I want to find the pressure at which CuIrWMo (Pmm2) has a mean nearest-neighbour distance of 2.64 Å, within 0.01 Å. For this I use r2SCAN in VASP 6.6.1. Runs are possible at 0, 5, 10 and 20 GPa, and at no other settings.

At 0 GPa I obtain 2.69 Å. I have a value that is too high. Because pressure usually brings the atoms closer together, the next setting to try is 10 GPa, and it yields 2.66 Å. Drawing a straight line through the last two results, I expect the target near 16.7 GPa. I take the closest available setting, 20 GPa, and get 2.64 Å. That is within the tolerance, so I stop here.